Which pressure gives Ti2CS (P6_3/mmc) a lattice parameter c of 11.22 Å, within 0.01 Å? Runs with r2SCAN in the unnamed plane-wave code settle the question. Calculations are available only at the following settings: 0, 2.5, 5 and 10 GPa.

A first run is made at 5 GPa. It gives 11.14 Å. It is known that pressure usually shortens the lattice parameters. As the value is too low, the search moves to 2.5 GPa and obtains 11.18 Å. Drawing a straight line through the last two results puts the target near 0.0 GPa. At 0 GPa, the nearest setting, the value is 11.22 Å. That meets the target: at 0 GPa the value is 11.22 Å, after three runs.